We are given 14 crystals of the Cu3Au type. We look for one whose density equals 17.4 g/cm³ to within 0.3 g/cm³. Each candidate is calculated separately with PBE in VASP. We already have the mean atomic mass for each crystal. It is shown in the table.

| candidate | mean atomic mass (u) |
|---|---|
| Ag3Au | 130 |
| BePt3 | 149 |
| Zr3Ti | 80 |
| PtTe3 | 144 |
| Mg3Re | 65 |
| ZrSb3 | 114 |
| HfRh3 | 122 |
| Cs3Rh | 125 |
| Si3O | 25 |
| CoRu3 | 91 |
| Sc3W | 80 |
| Cd3F | 89 |
| CuP3 | 39 |
| SiGe3 | 61 |

Among crystals of the Cu3Au type, a higher mean atomic mass mostly goes with a higher density. This is known from earlier results. It helps us choose the next candidate.

The search begins with Mg3Re, which gives 6.0 g/cm³.

This is too low. So we choose a crystal with a higher mean atomic mass: BePt3, with 149 u. It gives 17.5 g/cm³.

That is close enough to 17.4 g/cm³. This crystal is our answer.